The following question is considered: which of 14 crystals that contain oxygen has a band gap of 2.1 eV, within 0.1 eV? The band gap is obtained with vdW-DF-cx in SIESTA, one candidate after another.

The formation energy of each candidate is known from earlier calculations and is listed in the table below.

| candidate | structure | formation energy (eV/atom) |
|---|---|---|
| Al2GaInO6 | R3 | -2.47 |
| CaTiCl2O2 | Pmm2 | -2.74 |
| LiNbAlSbO6 | Pm | -2.49 |
| Ti2GeO6 | C222 | -2.68 |
| Li2TaSbO6 | R3 | -2.25 |
| PtO2 | Pnnm | -0.76 |
| ZnGa4CdO8 | F-43m | -1.87 |
| Cu2GeO4 | I4_1/amd | -0.96 |
| GaInO3 | C2/m | -1.74 |
| LaYAg2W4O16 | C2 | -2.44 |
| NbAgSe2O7 | Cmcm | -1.25 |
| BaSrHf2O6 | P4/mmm | -3.65 |
| AlFeBi2O6 | C2/m | -1.77 |
| BaZrO3 | Imma | -3.61 |

The choice is guided by a trend seen in earlier results for crystals that contain oxygen: among them, a higher formation energy mostly goes with a smaller band gap.

A value of 0.0 eV results for Cu2GeO4, the first candidate. This result is too low, so a crystal with a lower formation energy is taken next: LaYAg2W4O16, with a formation energy of -2.44 eV/atom. It gives 2.7 eV. A linear estimate from the last two results puts the target at a formation energy of about -2.11 eV/atom. The closest remaining candidate is Li2TaSbO6 (-2.25 eV/atom), for which 2.6 eV is obtained. A straight line through the last two points meets the target at a formation energy of about -1.30 eV/atom. The candidate nearest to this among those left is NbAgSe2O7 (-1.25 eV/atom), which gives 1.2 eV. If the last two results are joined by a straight line, the target corresponds to a formation energy of about -1.89 eV/atom. Among the remaining crystals, ZnGa4CdO8, at -1.87 eV/atom, lies nearest. It yields 1.9 eV. After five runs, the search was ended without a match. On the basis of the results obtained and the rule that guided the search, the wanted crystal would be expected to have a formation energy between -2.25 eV/atom and -1.87 eV/atom, but none of the untried candidates falls in that interval. The closest result was obtained for ZnGa4CdO8, with 1.9 eV.